For Li3N (P6/mmm), we search for the biaxial strain in the (0001) plane at which the mean nearest-neighbour distance equals 2.0209 Å within 0.0020 Å. All runs use PBEsol in the unnamed plane-wave code. Runs are possible at -2, -1, 0, +1 and +2 %, and at no other setting.

At 0 %, the first calculation yields 2.0024 Å. The current result is too low. We use the fact that stretching a crystal usually moves its atoms apart and choose +1 % as the next setting. This run gives 2.0118 Å.

Through the last two results, a straight line hits the target near +2.0 %. At +2 %, the nearest setting we can use, we get 2.0213 Å. This matches the target 2.0209 Å within the tolerance, so no further run is needed. The search uses three runs.